Which thickness of a film with (100) faces gives BaAl4 (I4/mmm) a work function of 3.676 eV? We accept results within 0.009 eV. The calculations use the unnamed code with PBEsol. Only a fixed set of settings can be used. These are 6.8, 9, 11.3 and 13.6 Å.

We begin with 9 Å and obtain 3.531 eV.

This lies below the target. A second run at 11.3 Å shows the direction. It gives 3.526 eV.

The last step went the wrong way. So we go to the other side, to 6.8 Å. It gives 3.676 eV.

This meets the target. The search is over after three runs.